Which of 12 crystals of space group I4/mmm has a maximum zone-centre phonon frequency without LO shift of 135.02 cm⁻¹, within 20.00 cm⁻¹? Candidates are calculated one after another with CHGNet 0.3.0 in the chgnet package.

The table lists the candidates with their known mean atomic masses.

| candidate | mean atomic mass (u) |
|---|---|
| Bi2SO2 | 96.40 |
| Bi2TeO2 | 115.51 |
| MnAu2 | 149.63 |
| Nd2FeO4 | 58.33 |
| LaCo2B2 | 55.68 |
| Bi2SeO2 | 105.79 |
| Sc4AlN5 | 27.68 |
| La2CoO4 | 57.25 |
| Ba2Fe2Se2Br2O | 80.01 |
| AlAu2 | 140.31 |
| Sr2TiO4 | 41.01 |
| Cr2Al | 43.66 |

Within crystals of space group I4/mmm, earlier results link a higher mean atomic mass to a lower maximum zone-centre phonon frequency without LO shift in most cases, which guides the choice of candidates.

A first calculation, for La2CoO4, yields 408.23 cm⁻¹. With the result too high, Bi2TeO2 is chosen for its higher mean atomic mass of 115.51 u. It returns 326.32 cm⁻¹. Too high a value calls for a higher mean atomic mass. The candidate MnAu2, with 149.63 u, is calculated next and gives 129.60 cm⁻¹. With this result, the crystal sought has been found, and the search stops after three runs.